The aim is to find the biaxial strain in the (001) plane that brings the basal-plane lattice thermal conductivity at 300 K of ZnSnP2 (I-42d) to 34.10 W/(m K), to within 0.20 W/(m K). Each run is a calculation with PBEsol in VASP. Calculations are available only at -1, 0, +1 and +2 %.

Starting at 0 %, the result is 37.38 W/(m K). The result lies above the target. Since one run cannot show the direction, a second one is made at +1 %. It yields 36.05 W/(m K). By a linear estimate from the last two runs, the target lies at about +2.5 %. The closest setting that can be used is +2 %, and it gives 33.97 W/(m K). Since the value is now within the tolerance, no further runs are needed. The search took three runs in all.